The volume per atom of AlP (zinc blende) depends on the biaxial strain in the (001) plane. We look for the biaxial strain in the (001) plane at which it equals 20.73 Å³, within 0.02 Å³. All runs use r2SCAN in GPAW. Runs are possible only at the settings 0, +0.75, +1.5 and +2.25 %.

A first calculation at +1.5 % yields 20.88 Å³. We have a value that is too high. It is known that stretching a crystal usually gives it more volume. That points the search toward 0 %. With 0 % we obtain 20.58 Å³. A linear estimate from the last two runs gives about +0.75 %. The nearest setting we can use is +0.75 %. There the value is 20.73 Å³. The value matches the target within the tolerance. The search is complete after three runs.

The next table summarizes the runs described so far. They are listed in the order in which they were carried out.

| strain (%) | volume per atom (Å³) |
|---|---|
| 1.5 | 20.88 |
| 0 | 20.58 |
| 0.75 | 20.73 |